## Setting the volume per atom of Co2PdPtSi2 (P-4m2) by varying the strain along [001] under uniaxial stress

Which strain along [001] under uniaxial stress gives Co2PdPtSi2 (P-4m2) a volume per atom of 14.078 Å³, allowing 0.020 Å³? The answer comes from calculations with PBE, run in VASP. Runs can only be done at 0, +1.5, +3 and +4.5 %. Nothing in between is available.

Starting at 0 %, the calculation returns 13.863 Å³.

We know that stretching a crystal usually gives it more volume. With the value so far too low, the next setting to try is +3 %. It gives 14.069 Å³. That is close enough to the target of 14.078 Å³, so the search stops here after two runs.